# Selecting from crystals of the CsCl type that contain indium by density of states near the Fermi level

The search covers 14 crystals of the CsCl type that contain indium, and ends when a candidate with a density of states near the Fermi level of 0.842 states/eV per atom, within 0.010 states/eV per atom, is found. Each PBEsol calculation is done in GPAW. Earlier calculations give the following mean nearest-neighbour distance for the candidates:

```
candidate  mean nearest-neighbour distance (Å)
InS                                      2.949
BaIn                                     3.621
InAg                                     2.957
InRh                                     2.765
InBi                                     3.306
LiIn                                     2.892
LaIn                                     3.370
InF                                      2.827
InGe                                     3.042
InAu                                     2.962
InCu                                     2.791
GaIn                                     3.045
InNi                                     2.682
InSn                                     3.229
```

Among crystals of the CsCl type that contain indium, a larger mean nearest-neighbour distance has mostly gone with a higher density of states near the Fermi level in earlier results. The search uses this to pick the next candidate.

Starting with InRh, the result is 0.558 states/eV per atom.

Since this lies below the target, the next candidate is InSn, with a larger mean nearest-neighbour distance of 3.229 Å. It gives 0.511 states/eV per atom.

The result for InSn moved away from the target, against the rule of thumb, so the mean nearest-neighbour distance is not all that counts. As the result is too low, the search moves to a larger mean nearest-neighbour distance, choosing BaIn (3.621 Å). This gives 0.840 states/eV per atom.

This is the crystal that matches 0.842 states/eV per atom, so the search finishes here.